The target was a volume per atom of 13.496 Å³ for MgGe2PbN4 (Cm), with a tolerance of 0.060 Å³, and the setting to find was the pressure. All runs used PBE+D3 in CP2K. The set of settings open to calculation was 0, 2.5, 5, 7.5 and 10 GPa, and nothing else.

The starting point was 5 GPa, and the run there gave 13.652 Å³. The result so far was too high, and pressure lowers the volume per atom. That pointed to 10 GPa as the next setting, which gave 13.093 Å³. From a linear estimate based on the last two runs, the target lay at about 6.4 GPa. I used 7.5 GPa, the nearest setting available, and got 13.361 Å³. No setting hit the target. The results for 5 GPa and 7.5 GPa, which are neighbours among the available settings, bracketed 13.496 Å³, but neither was within the tolerance. The closest was 7.5 GPa at 13.361 Å³, and a straight line between the two results reaches the target at about 6.3 GPa.